The band gap of crystals that contain indium: a search for a target value

Calculations with PBE in Elk are used to identify which of 13 crystals that contain indium reaches a band gap of 3.36 eV, within 0.10 eV, by taking the candidates one at a time. It should be kept in mind that the geometries come from a prior relaxation with PBEsol.

The mean atomic mass is already known for every candidate, and the table below lists it.

```
candidate           mean atomic mass (u)
GaInN2 (P3m1)                      53.14
AlInP2 (P-4m2)                     50.94
NaInF4 (R-3m)                      35.63
In3P2N (P3m1)                      70.07
InAs (zinc blende)                 94.87
Sc2GaInO6 (R3)                     37.04
GaInP2 (P3m1)                      61.62
InSe (I4/mcm)                      96.90
InAlN2 (P4/mmm)                    42.45
In2SbN (P-4m2)                     91.35
Sc2InN3 (I4/mmm)                   41.13
AlInAs2 (P-4m2)                    72.91
InCuSe2 (P-4m2)                    84.08
```

Among crystals that contain indium, a higher mean atomic mass has mostly gone together with a smaller band gap in earlier results, and the search uses this to decide which candidate to try.

We start with InAs, for which the calculation gives 0.00 eV.

The result falls short of the target. We therefore choose Sc2InN3, with its lower mean atomic mass of 41.13 u, and the calculation gives 0.55 eV.

Since the value lies below the target, we turn to a crystal with a lower mean atomic mass, namely NaInF4 with 35.63 u, and obtain 4.33 eV.

If the last two results are joined by a straight line, the target falls at a mean atomic mass of about 37.04 u. The nearest candidate still available is Sc2GaInO6, at 37.04 u, with a result of 3.36 eV.

Because this result meets the target of 3.36 eV within the tolerance, this crystal is the one the search was after.